For CaSi2 (R-3m), we look for the strain along [11-20] under uniaxial stress that gives a volume per atom of 22.03 Å³ within 0.03 Å³. The volume per atom is calculated with PBEsol, using the unnamed plane-wave code. Runs can be done at -2.4, -1.2, 0, +1.2 and +2.4 %, and at no other setting.

At 0 %, the first run gives 21.88 Å³. The next run uses +1.2 % and gives 22.02 Å³. This choice follows from two facts: the value so far is too low, and stretching a crystal usually gives it more volume. The result meets the target of 22.03 Å³ within the tolerance. The search stops here.